# Finding the pressure that gives Zn3GaInO6 (R3m) the wanted minimum direct gap

This search looks for the pressure that gives Zn3GaInO6 (R3m) a minimum direct gap of 1.03 eV, within 0.01 eV. All runs use PBEsol in VASP 6.6.1. Runs can only be done at the following settings: 0, 3, 6 and 12 GPa.

Starting at 0 GPa, we get 0.98 eV.

The first run already used the setting at one end of the range, and the result came out too low. That leaves only the settings on one side, so the next run uses 3 GPa, which gives 1.03 eV. This is close enough to 1.03 eV: 3 GPa gives 1.03 eV. That makes two runs altogether.